# Which of the films with (100) faces has the minimum direct gap we need

Here is how I searched 14 films with (100) faces for a minimum direct gap of 2.02 eV, to within 0.10 eV. Each candidate was calculated separately with PBE in VASP 6.6.1.

I already had the mean nearest-neighbour distance of every candidate from previous calculations, listed below.

| candidate | crystal structure | film | mean nearest-neighbour distance (Å) |
|---|---|---|---|
| Ga3InO6(100) | – | 12 Å, In at the surface | 1.900 |
| Si2CN4(100) | Aea2 | 13.8 Å | 1.490 |
| Al5As2P3(100) | – | 8 Å, As at the surface | 2.371 |
| ZrTiO4(100) | C2/m | 15.6 Å | 1.950 |
| ZnHg2Te2Se(100) | I-4m2 | 9.0 Å | 2.656 |
| Na2PdAs2(100) | Cmcm | 6.0 Å | 2.660 |
| TiSnO4(100) | Cmmm | 10.0 Å | 1.958 |
| Al4InSb5(100) | Imm2 | 4.5 Å | 2.666 |
| Cd5Te2S3(100) | I-4m2 | 6.6 Å | 2.614 |
| ScTaO4(100) | Cmmm | 10.1 Å | 1.950 |
| MgNb2O6(100) | P-42_1m | 4.8 Å | 1.858 |
| Cs3Na6B3Se2O7(100) | – | 9 Å, Se at the surface | 1.991 |
| AlGa2InO6(100) | – | 12 Å, In at the surface | 1.885 |
| TiSiO4(100) | Cmmm | 6.3 Å | 1.764 |

From what we already know about films with (100) faces, a smaller minimum direct gap usually comes with a larger mean nearest-neighbour distance. That guided the next pick.

I began with TiSiO4(100) and found a minimum direct gap of 3.33 eV. That was too high. I tried Al5As2P3(100) next, with a mean nearest-neighbour distance of 2.371 Å, which is larger, and found 1.38 eV. That was too low. I tried Cs3Na6B3Se2O7(100) next, with a mean nearest-neighbour distance of 1.991 Å, which is smaller, and found 1.83 eV. A straight line through the last two results puts the target at a mean nearest-neighbour distance of about 1.831 Å. Of the crystals left, MgNb2O6(100) comes nearest (1.858 Å), and it gave 3.99 eV. Joining the last two results with a straight line, I expected the target at a mean nearest-neighbour distance of roughly 1.979 Å. So I took TiSnO4(100) (1.958 Å) and got 1.00 eV. A linear estimate from the two latest results gives a mean nearest-neighbour distance near 1.924 Å. I picked Ga3InO6(100), whose mean nearest-neighbour distance of 1.900 Å is closest, and found 2.00 eV. That makes this the crystal I was after, matching 2.02 eV closely enough.